I look among 14 crystals that contain arsenic for one with a maximum zone-centre phonon frequency without LO shift of 388.3 cm⁻¹, within 9.0 cm⁻¹. Each candidate is calculated separately with SevenNet-0 in SevenNet. The following table gives the known mean atomic mass of every candidate.

```
candidate	mean atomic mass (u)
Al7Sb2As2P3 (R3m)	48.2
Nb4AsP3 (C2)	67.4
GaIn2SbAs2 (Imm2)	95.2
GaInAsN (I2_12_12_1)	68.4
AlIn6As7 (I-4m2)	88.6
AlGa2In2As5 (R3m)	77.1
Zn6As3P (R-3m)	64.8
Ga3InSb2As2 (Pm)	89.7
Al4SbAs2P (P3m1)	51.3
PdPtAsI (P3m1)	125.8
Cs2AgAsCl6 (Fm-3m)	66.1
In6Sb2AsP3 (Pm)	91.7
In8Sb3As2P3 (Pm)	95.4
AlGaAsN (P3m1)	46.4
```

To pick candidates, I rely on what earlier results show for crystals that contain arsenic: those with a higher mean atomic mass mostly have a lower maximum zone-centre phonon frequency without LO shift. The first candidate is In6Sb2AsP3, and its maximum zone-centre phonon frequency without LO shift comes out as 288.6 cm⁻¹. I need a higher value, so I go to a crystal with a lower mean atomic mass. For GaInAsN, with 68.4 u, I get 391.0 cm⁻¹. So this crystal is the one I wanted, and I stop here.